We want the volume per atom of Y3AlO6 (Cm) at 13.38 Å³, within 0.05 Å³. Calculations with PBEsol in VASP tell us which biaxial strain in the (001) plane achieves this. The answer has to come from a fixed set of settings, because runs are possible only at -2.4, -1.2, 0, +1.2 and +2.4 %.

Our first setting is 0 %. It gives 13.89 Å³. So far the result is too high. We know that stretching a crystal usually gives it more volume. This points us to -1.2 %, and the run there gives 13.64 Å³. The last two runs, joined by a straight line, put the target at about -2.4 %. We take -2.4 % as the nearest setting and find 13.40 Å³. This result meets the target within the tolerance, and the search ends.